Our aim is a mean nearest-neighbour distance of 2.094 Å for WMoC2 (Imm2), within 0.002 Å, by choosing the thickness of a film with (100) faces. We find the right setting through PBE calculations done with GPAW 26.7.0. We are restricted here to a fixed set of settings, namely 4.4, 5.8, 7.3 and 8.8 Å.

The first run, at 4.4 Å, gives 2.083 Å. Since the first run sat at an extreme setting and gave too low a value, only one direction is left to search. The next run used 7.3 Å. It gave 2.120 Å. With the target between the results at 4.4 Å and 7.3 Å, the next setting is 5.8 Å, which lies between them. There the value is 2.095 Å. That lies close enough to the target of 2.094 Å, and the search is complete after three runs.